Among 11 crystals of space group P1 that contain oxygen, we want one with a band gap of 2.81 eV, accepting a deviation of up to 0.10 eV. The candidates are run one by one with PBE in Quantum ESPRESSO 7.5. The table below lists the mean nearest-neighbour distance of each candidate, taken from earlier calculations.

| candidate | mean nearest-neighbour distance (Å) |
|---|---|
| ZrHfTi2O8 | 1.922 |
| HfTiSi2O8 | 1.715 |
| TaNb2VO10 | 1.815 |
| WO3 | 1.810 |
| Si3GeN4O2 | 1.692 |
| Ti3GeAs4O2 | 2.095 |
| ZrSi2GeN4O2 | 1.729 |
| HfSi2GeN4O2 | 1.743 |
| LaYTa2O8 | 2.048 |
| TiSi2GeN4O2 | 1.727 |
| Na2BiSbO4 | 2.136 |

Within crystals of space group P1 that contain oxygen, earlier results link a larger mean nearest-neighbour distance to a smaller band gap in most cases. This relation shapes the choice of candidates.

1. For the first candidate, ZrSi2GeN4O2, the result is 3.22 eV.
2. Since the value is too high, we picked WO3, which has a larger mean nearest-neighbour distance of 1.810 Å. The result is 2.88 eV.

That matches the target of 2.81 eV within the tolerance, and the search ends after two runs.